For TaMoC2 (P4/mmm) we seek the strain along [110] under uniaxial stress that brings its volume per atom to 10.66 Å³, allowing a tolerance of 0.01 Å³. The calculations are run with PET-MAD-S 1.6 in UPET 0.3.1. It should be borne in mind that the computations are limited to -2, -1, 0, +1 and +2 %.

Starting at 0 %, the result is 10.74 Å³. As the current value is too high and stretching a crystal usually gives it more volume, the search moves to -1 %. This gives 10.66 Å³. The value is now close enough to 10.66 Å³, and no further runs are needed.